### Finding the share of Al replaced by Ga that gives Zn2Al3InO8 (Cm) the wanted density

We're searching for the share of Al replaced by Ga that gives Zn2Al3InO8 (Cm) a density of 6.08 g/cm³, plus or minus 0.05 g/cm³, by running MACE-MPA-0+D3(BJ) in MACE at several settings. We can only run the calculation at a fixed set of settings, namely 0, 33.3, 66.7 and 100 %.

At 66.7 %, the first calculation comes out at 5.76 g/cm³. That's under the target, and a single run doesn't show the direction. So we try 100 %, and that gives 6.05 g/cm³. So the result falls within the tolerance, and the search is finished after two runs.